Problem: find the biaxial strain in the (001) plane for which the band gap of CaH2CClO3 (C2/m) equals 3.462 eV within a tolerance of 0.008 eV. Calculations use PBEsol in GPAW. Consider only -2, -1, 0, +1 and +2 %, since runs at any other setting are not possible here.

The run at 0 % returns 3.514 eV.

The value is above the target, and a single point gives no direction. We therefore try -1 %, which gives 3.467 eV.

The tolerance is satisfied, and the search is complete.